### Screening crystals of space group P-4m2 for a target isotopically pure lattice thermal conductivity at 300 K

Question: which of 11 crystals of space group P-4m2 reaches an isotopically pure lattice thermal conductivity at 300 K of 17.93 W/(m K), to within 1.00 W/(m K)? Candidates are run one after another with PBEsol in VASP. Here is the mean atomic mass of every candidate, known beforehand:

```
candidate  mean atomic mass (u)
Al3AsP2                      36
Ga2AsP                       61
Al2AsP                       40
YScN2                        40
ZnBeSe2                      58
Be2TeS                       44
Al5GaSb6                     78
CdHgS2                       94
Al5GaP6                      33
GaInAs2                      84
Al5GaAs6                     55
```

The choice is guided by earlier results for crystals of space group P-4m2, where the isotopically pure lattice thermal conductivity at 300 K is mostly lower when the mean atomic mass is higher.

Starting with Al5GaAs6, we get 40.08 W/(m K). The result is above the target, so the next candidate should have a higher mean atomic mass. GaInAs2, with 84 u, comes out at 17.76 W/(m K). This is the crystal the search was after, found after two runs.